We determine the strain along [010] under uniaxial stress at which HfTa2C3 (C2/m) has a uniaxial stress of −10.864 GPa. The tolerance is 1.000 GPa. Calculations use PET-OMat-S as implemented in UPET 0.3.1. Calculations are available only at -3, -1.5, +1.5 and +3 %.

Our first run uses −3 % and returns −14.091 GPa. The result to date is too low. The next step follows from the fact that more stretching needs more tensile stress. Setting −1.5 % gives −6.737 GPa. No available setting meets the target. The neighbouring settings −3 % and −1.5 % bracket −10.864 GPa, but both miss the tolerance. −3 % comes closest and gives −14.091 GPa. A straight line between the two results crosses the target near −2.3 %.